### Tuning the transverse strain of Ba2TiOF6 (Cc) by strain along [010] under uniaxial stress

Target: a transverse strain of 1.05 % for Ba2TiOF6 (Cc), within 0.10 %. The setting varied is strain along [010] under uniaxial stress, and the transverse strain is calculated with PET-OMat-S using UPET 0.3.1. Runs are available only at -3, -1.5, +1.5 and +3 %.

The first run, at +3 %, gives −0.98 %. Current result: too low. It is known that a crystal that is stretched in one direction usually shrinks across it. That points to −1.5 %, which gives 0.53 %.

A straight line through the last two runs reaches the target at about −3.0 %. The nearest available setting is −3 %, which gives 1.11 %. Since this is within tolerance, the search ends after three runs.

Below is the complete list of runs, kept in the order they were performed.

| strain (%) | transverse strain (%) |
|---|---|
| 3 | −0.98 |
| −1.5 | 0.53 |
| −3 | 1.11 |